For 10 crystals that contain gallium, the question is which one has a band gap of 0.503 eV within 0.070 eV. Runs use LAK with VASP, one crystal at a time. The geometries were relaxed with PBEsol prior to these calculations. Candidates listed with their known mean atomic mass:

| candidate | structure | mean atomic mass (u) |
|---|---|---|
| Zn2AlGa2InO8 | Pm | 38.6 |
| Ga2AsP | Pmc2_1 | 61.3 |
| Ga2SbP | I-42d | 73.0 |
| GaAlAs2 | P3m1 | 61.6 |
| LiHf2GaO6 | Pmm2 | 53.0 |
| Y3ScGa4In4N12 | P3m1 | 50.7 |
| Al2Ga2Sb3P | P3m1 | 73.7 |
| Al4GaInN6 | P3m1 | 31.4 |
| Ga2O3 | C2/m | 37.5 |
| Al3GaO6 | R-3 | 24.7 |

Within crystals that contain gallium, earlier data link a higher mean atomic mass with a smaller band gap in most cases. This guides the choice, and the rule is not applied beyond crystals that contain gallium. A first calculation for Y3ScGa4In4N12 yields 2.071 eV. Too high: the search moves to a higher mean atomic mass, choosing Ga2SbP (73.0 u). The result is 1.503 eV. The next candidate, Al2Ga2Sb3P, has a higher mean atomic mass of 73.7 u and gives 0.532 eV. The value lies within the tolerance, so this crystal is the answer to the search.